Uniaxial stress of Ti3NbSi2Ge2 (Pmmm) and the strain along [001] under uniaxial stress required for a given value

The uniaxial stress of Ti3NbSi2Ge2 (Pmmm) is to be brought to -2.63 GPa, within 0.30 GPa, by adjusting the strain along [001] under uniaxial stress. Each run is an LDA calculation in VASP 6.6.1. The available runs are limited to the settings -2, -1, +1 and +2 %.

At +2 %, the starting point, the result is 2.46 GPa.
It is known that more stretching needs more tensile stress. With the current value too high, the appropriate next setting is therefore -1 %, giving -1.40 GPa.
A linear estimate from the last two results places the target near -2.0 %. The closest setting that can be used is -2 %, which yields -2.76 GPa.
The result meets the target within the tolerance, and the search stops here, after three runs.